Target: a Fermi velocity of 10.30 ×10⁵ m/s, within 0.40 ×10⁵ m/s, among 8 crystals of two elements. Calculations run one candidate at a time, with WC in Quantum ESPRESSO. Structures were relaxed beforehand with r2SCAN.

The mean atomic mass is already known for every candidate and is listed below.

```
candidate,mean atomic mass (u)
Cu3Ag (C2/m),74.63
TiC (rock salt),29.94
KO2 (I4/mmm),23.70
KN2 (I4/mmm),22.37
Al2In (CdI2 type),56.26
CdAg (CsCl type),110.14
SrCd (CsCl type),100.02
AuPt (WC type),196.03
```

Guide for the choice: in earlier results for crystals of two elements, mean atomic mass and Fermi velocity mostly rise together, a higher mean atomic mass with a higher Fermi velocity.

KN2 is calculated first and gives 3.30 ×10⁵ m/s. To raise the result, the next crystal has a higher mean atomic mass: CdAg, at 110.14 u. Its calculation gives 15.59 ×10⁵ m/s. Following a straight line through the last two results, a mean atomic mass of about 72.36 u should fit. Cu3Ag, with 74.63 u, is the nearest remaining and gives 10.05 ×10⁵ m/s. That matches the target of 10.30 ×10⁵ m/s within the tolerance. Search done after three runs.